Tuning the density of states near the Fermi level of ZrC (rock salt) by share of C replaced by N

Which share of C replaced by N gives ZrC (rock salt) a density of states near the Fermi level of 0.32 states/eV per atom, within 0.01 states/eV per atom? Runs with PBE in SIESTA settle it. Before these calculations, each structure was relaxed with PBEsol. The available settings are 0, 25, 50, 75 and 100 %, and no others can be run.

Starting at 0 % gives 0.16 states/eV per atom. Starting at the extreme setting left a value that is too low. Every remaining setting lies on one side. The next run uses 25 % and gives 0.20 states/eV per atom. The last two results, joined by a straight line, hit the target at about 100 %. A run at 100 %, the nearest setting, gives 0.32 states/eV per atom. Close enough to the target. Search finished after three runs.